For AlP (zinc blende), a basal-plane lattice thermal conductivity at 300 K of 85.0 W/(m K) is targeted, with a tolerance of 0.4 W/(m K). The strain along [001] under uniaxial stress is varied, and each setting is calculated with PET-OMAD-S in UPET 0.3.1. Only the settings -2, -1, +1 and +2 % are accessible in the calculations.

The initial setting is -1 %. It gives 86.3 W/(m K). Since the value is too high and one run gives no direction, the next run is at +2 %. It yields 82.7 W/(m K). The last two runs suggest, by a linear estimate, a setting of about +0.1 %. The closest available one is +1 %. It gives 84.1 W/(m K). The search ends without a setting that meets the target. The results for the neighbouring settings -1 % and +1 % enclose the target of 85.0 W/(m K). Both lie outside the tolerance. The better of the two is +1 %, which gives 84.1 W/(m K). Interpolating linearly between them gives about +0.2 % for the target.